### Screening of crystals that contain nitrogen for band gap

The objective is to find, among 8 crystals that contain nitrogen, a crystal whose band gap is 2.510 eV within 0.100 eV. Each candidate is calculated separately with HSEsol in VASP. The geometries were taken from an earlier relaxation with r2SCAN.

The mean atomic masses of the candidates are known beforehand and are tabulated below.

| candidate | mean atomic mass (u) |
|---|---|
| In2AsN (P-4m2) | 80 |
| Ga3AsPN (P3m1) | 55 |
| Hf2N2O (P2_1/m) | 80 |
| ScTaN2O (Cmmm) | 54 |
| NaCNO (R3m) | 16 |
| Ba6AsPN2 (Fm-3m) | 96 |
| Y2ScIn3N6 (C2) | 54 |
| ZnAl2SnN4 (Pm) | 37 |

Earlier results for crystals that contain nitrogen show that those with a higher mean atomic mass mostly have a smaller band gap. This guides the choice of the next candidate.

1. For In2AsN, the first candidate, the calculated band gap is 0.000 eV.
2. Since the result falls short of the target, the next candidate should have a lower mean atomic mass. This is ScTaN2O (54 u), which gives 2.450 eV.

This is the crystal in question, and no further candidates are examined.